At which strain along [010] under uniaxial stress does the volume per atom of FeNi3B2 (Fmm2) come to 8.705 Å³, within 0.006 Å³? I answered this with calculations using PBEsol in GPAW 26.7.0. Only 0, +1, +2 and +3 % can be used as settings.

A first run at +2 % results in 8.663 Å³.

At this point the result was too low. It is known that stretching a crystal usually gives it more volume, so the next run used +3 % and gave 8.701 Å³.

This falls within the tolerance, which ends the search after two runs.